TaWTeSe3 (P3m1): finding the strain along [11-20] under uniaxial stress for a given density

Search for the strain along [11-20] under uniaxial stress that brings the density of TaWTeSe3 (P3m1) to 9.04 g/cm³, within 0.01 g/cm³. The values are calculated with optB86b-vdW in VASP. The set of possible settings is fixed. It consists of -2.4, -1.6, -0.8 and 0 %.

At -2.4 %, the first run gives 9.08 g/cm³. Because stretching a crystal usually lowers its density and the current value is too high, the next setting to try is -1.6 %. This yields 9.04 g/cm³. The result is close enough to the target 9.04 g/cm³. No further run is needed.